**Selecting from films that contain platinum by density of states near the Fermi level**

We search 12 films that contain platinum for one with a density of states near the Fermi level of 0.45 states/eV per atom to within 0.05 states/eV per atom. Candidates are calculated one after another using PBE in VASP.

The mean nearest-neighbour distance of each candidate is known from earlier calculations and is listed in the following table.

| candidate | crystal structure | film | mean nearest-neighbour distance (Å) |
|---|---|---|---|
| NiPtSi(110) | I-4m2 | 9.8 Å | 2.369 |
| Co2PdPt(110) | Pmmm | 8.7 Å | 2.539 |
| NiPtGe2(010) | Pmc2_1 | 6.1 Å | 2.425 |
| Ni2Pd3Pt5(101) | – | 11 Å, Ni at the surface | 2.679 |
| NiPdPt2(110) | Pmmm | 4.5 Å | 2.616 |
| Ni3CuPt2(110) | – | 12 Å, Cu at the surface | 2.555 |
| PtMo(100) | Pmma | 9.0 Å | 2.674 |
| Al3PtIr(11-20) | P3m1 | 8.4 Å | 2.506 |
| PtTeSe(11-20) | P3m1 | 9.8 Å | 2.529 |
| MgPtSb(110) | half-Heusler | 4.5 Å | 2.598 |
| AuPt(10-10) | R-3m | 4.9 Å | 2.692 |
| Pd3Pt5Rh2(101) | – | 11 Å, Rh at the surface | 2.750 |

For films that contain platinum, earlier results indicate that the density of states near the Fermi level is mostly higher when the mean nearest-neighbour distance is larger. The search makes use of this.

We start with Co2PdPt(110), which gives 1.28 states/eV per atom. The value exceeds the target, so we turn to a smaller mean nearest-neighbour distance and calculate NiPtSi(110) (2.369 Å), which yields 0.46 states/eV per atom. This value agrees with the target of 0.45 states/eV per atom within the tolerance, so this crystal is the one looked for.